In this example, the question is at which strain along [0001] under uniaxial stress the uniaxial stress of K3Au3Sb2 (R-3m) reaches -0.473 GPa, within 0.050 GPa. To answer it, we run calculations with PBE in VASP 6.6.1. Before you choose, check which settings are available. The calculations exist only for -1.5, -0.75, +0.75 and +1.5 %.

As a first run, we take +0.75 %. This gives 0.223 GPa. So far the value is too high. Since more stretching needs more tensile stress, the next setting should lie on the side this points to, so we try -1.5 %. It gives -0.481 GPa.

We are now within the tolerance, which ends the search after two runs. To hit -0.473 GPa exactly, interpolation between the runs points to a setting of about -1.474 %.